The search covers 10 crystals of space group R-3m that contain carbon, looking for a formation energy of -0.793 eV/atom within 0.040 eV/atom, and each candidate is calculated individually with PET-MAD-S 1.6 in UPET 0.3.1. For each candidate, the mean nearest-neighbour distance is known from previous calculations and is shown below.

| candidate | mean nearest-neighbour distance (Å) |
|---|---|
| TiTaC2 | 2.1942 |
| TiVC2 | 2.1095 |
| Ti3WC4 | 2.1634 |
| Ti5CN4 | 2.1206 |
| Hf2Nb2CN3 | 2.2313 |
| B4C3 | 1.6149 |
| Zr2Nb2C3N | 2.2603 |
| Hf5CN4 | 2.2631 |
| Zr2Hf2CN3 | 2.2870 |
| Zr5CN4 | 2.2982 |

For crystals of space group R-3m that contain carbon, earlier results show that the formation energy is mostly lower where the mean nearest-neighbour distance is larger, so the search follows that trend.

The first candidate is Zr2Hf2CN3, and its formation energy comes out at -1.785 eV/atom. The value falls short, so the next choice is TiVC2, whose mean nearest-neighbour distance of 2.1095 Å is smaller. Its result is -0.829 eV/atom. Since this meets the target value -0.793 eV/atom, the search is finished.